This section describes a search for the shear strain between [11-20] and [0001] that brings the minimum direct gap of InP (wurtzite) to 1.061 eV, with a tolerance of 0.007 eV. All runs use r2SCAN in the unnamed code. Calculations can be performed only at 0, +1.5, +3 and +4.5 %.

The search is started at 0 %, where 1.098 eV is found. With the first run made at a limit of the range and its value too high, settings on only one side are left for consideration. +1.5 % is selected next. The result is 1.083 eV. The last two runs are joined by a straight line, which meets the target at roughly +3.7 %. A run at +3 %, the nearest available setting, yields 1.048 eV. Neither +1.5 % nor +3 % gives a result within the tolerance, although the target of 1.061 eV lies between their results and no setting exists between them. The nearest result is 1.048 eV, obtained for +3 %. By straight-line interpolation, the target would be reached at about +2.4 %.